This section finds the pressure giving CaF2 (fluorite) a Poisson's ratio of 0.308, within 0.003, using PBE calculations in VASP 6.6.1. Runs exist for 0, 4, 8 and 16 GPa only. Other settings are not covered.

A first calculation at 8 GPa gives 0.323. This is too high. A single run does not show which direction lowers the value, so a second run is made at 16 GPa. It gives 0.345. The last two runs, joined by a straight line, give an estimate of 2.5 GPa. At 4 GPa, the nearest setting available, the result is 0.308. This value meets the target within the tolerance, and the search is finished after three runs.